**Finding the pressure that gives ScAl2GaN4 (P-42m) a chosen volume per atom**

Using PBEsol in Quantum ESPRESSO 7.5, we search for the pressure at which the volume per atom of ScAl2GaN4 (P-42m) comes to 11.04 Å³, allowing a deviation of 0.04 Å³. We can run the calculation only at 0, 5, 10 and 15 GPa.

We start the search at 0 GPa, which gives 11.60 Å³.

The value so far is too high. Since pressure lowers the volume per atom, the next run moves to 5 GPa, which gives 11.30 Å³.

The last two runs, joined by a straight line, point to roughly 9.3 GPa. We choose 10 GPa, the nearest available setting, and find 11.04 Å³.

The value falls within the tolerance, which concludes the search.